## Matching a set ionisation energy among single layers that contain selenium

Using PBE+D3 in GPAW 26.7.0, candidates from 10 single layers that contain selenium are calculated one after another until one has an ionisation energy of 5.6 eV, within 0.1 eV. All crystal structures had first been relaxed with PBE+D3(BJ). Known band gap of the candidates, from earlier calculations, is listed below.

```
candidate   band gap (eV)
ZnSe                2.376
GaSe                2.076
InCuP2Se6           0.606
BiSbTeSe2           0.958
BiSb3Te5Se          0.673
Sb2Se3              0.853
As2Se3              0.807
Sb4Te3Se3           0.375
Bi2Se3              0.929
GaIn2Se3            1.617
```

Guide for single layers that contain selenium, from earlier results: a larger band gap mostly comes with a higher ionisation energy. First: Sb2Se3, with an ionisation energy of 5.0 eV. Too low. Next comes GaIn2Se3, with a larger band gap of 1.617 eV, giving 5.6 eV. This is the crystal that was sought, and the search ends.